**Finding the strain along [100] under uniaxial stress that gives GeSnO4 (Pmn2_1) a chosen minimum direct gap**

We want to find the strain along [100] under uniaxial stress at which GeSnO4 (Pmn2_1) has a minimum direct gap of 0.64 eV, give or take 0.01 eV. To get there we run PBE calculations in VASP 6.6.1. Keep in mind that runs are possible only at 0, +0.5, +1 and +1.5 %, and at no other setting.

A first run at 0 % gives 0.67 eV. Starting at the edge of the available settings gave a value above what we want. Nothing lies past that edge, so the search can only continue inward, with +1 %. That run gives 0.60 eV. If we draw a straight line through the last two points, it hits the target near +0.43 %. So we run at +0.5 %, the closest available setting, and get 0.64 eV. That is within the tolerance of the target, so the search ends here.